For ZnCdSe2 (P3m1), the pressure is sought at which the mean nearest-neighbour distance comes to 2.448 Å (within 0.003 Å). Calculations with Stillinger-Weber in LAMMPS were used for this. Only a fixed set of settings can be used for the runs, namely 0, 2, 4 and 6 GPa.

The first run, at 0 GPa, gives 2.494 Å. The value so far is too high. Since pressure usually brings the atoms closer together, the next run uses 2 GPa, which gives 2.468 Å. A straight line through the last two runs reaches the target at about 3.5 GPa. The nearest available setting is 4 GPa, which gives 2.446 Å. With this, the tolerance is satisfied and the search was stopped.